The task was to find the biaxial strain in the (001) plane that brought the density of Ta2WS6 (Cm) to 7.23 g/cm³, within 0.01 g/cm³. Each run was a PBE+D3(BJ) calculation done in GPAW 26.7.0. We could only run calculations at 0, +0.75, +1.5 and +2.25 %, so we limited the search to these settings.

At +1.5 %, the first calculation gave 7.32 g/cm³. At this point the value was too high. We knew that stretching a crystal usually lowers its density, so we chose +2.25 % as the next setting, on the side that this pointed to. It gave 7.23 g/cm³. That result fell within the tolerance of the target, and we ended the search after two runs.